## Finding the strain along [001] under uniaxial stress that gives Al3InSb4 (Amm2) the minimum direct gap we want

We now use GPAW and HSE06@PBE to find out at what strain along [001] under uniaxial stress the minimum direct gap of Al3InSb4 (Amm2) comes to 1.39 eV, allowing a tolerance of 0.01 eV. The crystal structures used here had already been relaxed with PBE, which is a different method. Each calculation has to use one of the settings listed here: -1, 0, +1 and +2 %.

We begin at 0 %, which gives 1.35 eV. Since the result is too low and one point tells us nothing about the direction, we add a run at -1 %. This gives 1.39 eV. The result is close enough to the target value of 1.39 eV, so no further runs are needed.